# Search over biaxial strain in the (001) plane for the target density of Cs3AuGe4 (Pmmn)

The aim here is to find the biaxial strain in the (001) plane at which Cs3AuGe4 (Pmmn) has a density of 4.790 g/cm³, to within 0.020 g/cm³. The runs were done with r2SCAN in VASP. Calculations are available only at the following settings: -1.2, 0, +1.2 and +2.4 %.

At 0 %, the starting point, the result is 5.006 g/cm³. The value so far is too high. Since stretching a crystal usually lowers its density, the next setting to try is +2.4 %, which gives 4.801 g/cm³. At +2.4 % the result is 4.801 g/cm³, close enough to 4.790 g/cm³. The search took two runs.